Using PBE in VASP, we will calculate the effective electron mass of 13 crystals that contain silver one by one until we find one at 0.45 mₑ, allowing a deviation of 0.05 mₑ.

Here is the band gap of every candidate, taken from earlier calculations:

| candidate | structure | band gap (eV) |
|---|---|---|
| Li2AlAgN2 | Pmn2_1 | 0.4 |
| Ta2AgHO6 | R3 | 2.3 |
| CuAg3Br4 | P-43m | 0.6 |
| LiAgSiO3 | Pmm2 | 1.1 |
| Cs2AgBi | Cmcm | 0.7 |
| Li2Al3AgO6 | C2/m | 2.4 |
| Ag4GeCS6 | Cm | 0.6 |
| NaLiAg2Te2 | P-3m1 | 0.5 |
| Cs5AgSe2S | Cm | 0.9 |
| RbAgSe | half-Heusler | 0.4 |
| NbAg3S4 | P-43m | 1.7 |
| AlAgO2 | R3m | 1.1 |
| Ag2P2TeS5 | Cm | 1.1 |

Earlier results for crystals that contain silver show that those with a larger band gap mostly have a larger effective electron mass. We can use this to guide the choice. As a first try, NbAg3S4 gives 1.38 mₑ. The value lies above the target. A crystal with a smaller band gap is therefore next: NaLiAg2Te2, whose band gap is 0.5 eV. It gives 0.08 mₑ. A straight line through the last two results puts the target at a band gap of about 0.8 eV. Among the crystals left, Cs5AgSe2S comes nearest (0.9 eV), and it gives 0.32 mₑ. That falls short, so the next candidate is LiAgSiO3, with a larger band gap of 1.1 eV. Its result is 0.48 mₑ. That value is close enough to the target of 0.45 mₑ, and this crystal is the one the search was after. It took four runs.